Tuning the minimum direct gap of Ge (P6_3/mmc) by thickness of a hydrogen-capped film with (11-20) faces

The question is which thickness of a hydrogen-capped film with (11-20) faces brings the minimum direct gap of Ge (P6_3/mmc) to 1.2 eV, within 0.1 eV. Each run uses PBEsol in GPAW 26.7.0. Only the settings 4, 6, 8 and 10 Å are available for runs.

A first calculation at 4 Å yields 3.0 eV.

The first run used the extreme setting and gave a value that is too high, so only settings on one side remain. The next is 6 Å, which gives 2.2 eV.

Going further in the same direction, to 10 Å, gives 1.2 eV.

This is within tolerance of the target, 1.2 eV, and the search ends after three runs.